Using CHGNet 0.3.0 in the chgnet package, we determine at which pressure the mean nearest-neighbour distance of Na6GeS (P-6m2) comes to 2.8911 Å, within 0.0070 Å. Calculations are available only at the following settings: 0, 1, 2 and 4 GPa.

We begin at 0 GPa, where the calculation gives 2.9349 Å. Because pressure usually brings the atoms closer together, a result that is too high tells us which side to search on. The next run uses 1 GPa and gives 2.8939 Å. This is close enough to 2.8911 Å to stop, after two runs in total.